**The volume per atom of NbCo4Mo (F-43m) as a function of strain along [111] under uniaxial stress: locating a target value**

Using MACE-MPA-0 in MACE, we search for the strain along [111] under uniaxial stress at which the volume per atom of NbCo4Mo (F-43m) equals 12.44 Å³, give or take 0.01 Å³. Since calculations could be done at 0, +1, +2 and +3 % only, the question must be answered among these values.

The search opens with a run at 0 %, which gives 12.40 Å³.
Because stretching a crystal usually gives it more volume and the current value is too low, the search moves to +1 %. The result there is 12.44 Å³.
Since this is within the tolerance of the target value, the search is complete after two runs.